The question is this. At which biaxial strain in the (001) plane does the mean nearest-neighbour distance of ZnCu2SnSe3S (Cm) reach 2.3809 Å, within 0.0009 Å? We answer it with calculations using PBE+D3 in CP2K. Runs can only be made at 0, +1, +2 and +3 %.

We start at 0 %. The result is 2.3633 Å. Here the result is too low. Since stretching a crystal usually moves its atoms apart, we can tell where to look rather than guess. The next run uses +2 %, and it yields 2.3753 Å. The last two runs define a straight line. It meets the target at about +2.9 %, so we take the nearest setting, +3 %. The result is 2.3813 Å. We are now within the tolerance, and the search is complete.

All runs mentioned above are shown in the table below. Their order follows the order of the work.

```
strain (%)  mean nearest-neighbour distance (Å)
0                                        2.3633
2                                        2.3753
3                                        2.3813
```